The question is which of 14 crystals that contain selenium has a minimum direct gap of 3.023 eV, within 0.090 eV. It is answered by calculating the minimum direct gap of the candidates one by one, with mBJ in VASP. A different method, LDA, had been used to relax the crystal structures before these calculations were made.

For all candidates, the mean atomic mass is known in advance. It is given in the table below.

| candidate | mean atomic mass (u) |
|---|---|
| ZnSe (zinc blende) | 72 |
| Mg3Te2Se (P3m1) | 68 |
| Zn5Se2S3 (R3m) | 58 |
| CdHgSeS (R3m) | 106 |
| Cd3SeS2 (P3m1) | 80 |
| ZrSe2 (P4_2/nmc) | 83 |
| Hg3SeS2 (P3m1) | 124 |
| HfHg2Se4 (I-4) | 128 |
| Hg2SnSe4 (I-4) | 119 |
| ZnCdSe2 (P-4m2) | 84 |
| Cd2Sn2Se3S (R3m) | 91 |
| Pb4Se3S (Imm2) | 137 |
| Cd4Se3S (Cm) | 90 |
| CdSe (zinc blende) | 96 |

For crystals that contain selenium, the mean atomic mass and the minimum direct gap have mostly moved in opposite directions in earlier results: a higher mean atomic mass went with a smaller minimum direct gap. The next candidate is chosen on this basis. The first candidate is ZrSe2, for which a minimum direct gap of 0.921 eV is obtained. The result lies below the target. For this reason Zn5Se2S3 is taken next, as its mean atomic mass is lower (58 u). A value of 3.117 eV is obtained. By a linear estimate through the last two points, a mean atomic mass of about 59 u would be needed. Of the candidates not yet calculated, Mg3Te2Se comes nearest, at 68 u, and its result is 3.133 eV. For Mg3Te2Se, the result moved away from the target rather than towards it. It can be seen that mean atomic mass is not the only thing that matters. The search is therefore carried on. A higher mean atomic mass should bring the value down, so ZnSe is chosen, with 72 u. Its result is 2.995 eV. With this crystal the target is reached, so no further candidates need to be calculated.